### Memo: pressure needed to reach a target lattice parameter a for ZrHf2TiO8 (Pmm2)

Question: at which pressure does the lattice parameter a of ZrHf2TiO8 (Pmm2) reach 3.510 Å, within 0.003 Å? Calculations with PBE in VASP are used to answer it. Only the following settings can be checked: 0, 5, 10 and 15 GPa.

Run 1 was made at 0 GPa and gave 3.554 Å.

So far the value is too high, and pressure usually shortens the lattice parameters. On that basis 10 GPa is next. Outcome: 3.510 Å. This lies within tolerance of the target of 3.510 Å, and the search ends after two runs.